Adjustment of share of Ni replaced by Rh to reach a set formation energy for YNi5 (P6/mmm)

The aim was to find the share of Ni replaced by Rh at which the formation energy of YNi5 (P6/mmm) reached -0.336 eV/atom, within 0.002 eV/atom. This was determined by calculations with PBE in CP2K 2026.2. The runs were restricted to the following settings: 0, 60, 80 and 100 %.

The search began at 60 %, where the calculation gave -0.318 eV/atom. With the result too high and no direction yet known, the next run was placed at 100 %. It gave -0.296 eV/atom.

The straight line through the two most recent results crossed the target near 27 %. At 0 %, the nearest available setting, the result was -0.335 eV/atom. The result lay within the tolerance around the target of -0.336 eV/atom, so no further run was made.